Which biaxial strain in the (0001) plane gives Al3In5N8 (P3m1) a mean nearest-neighbour distance of 2.030 Å, to within 0.001 Å? Runs with PET-OMat-S in UPET settle the question. For this task, you pick your runs from -1.6, -0.8, 0, +0.8 and +1.6 % and from nothing else.

The first run, at 0 %, gives 2.017 Å. So far the result is too low. We know that stretching a crystal usually moves its atoms apart. This tells us which side to search, and the next run uses +0.8 %, which gives 2.024 Å. A straight line through the two latest points meets the target at roughly +1.49 %. At +1.6 %, the nearest setting, the result is 2.030 Å. That meets the target within the tolerance. The search ends here, after three runs.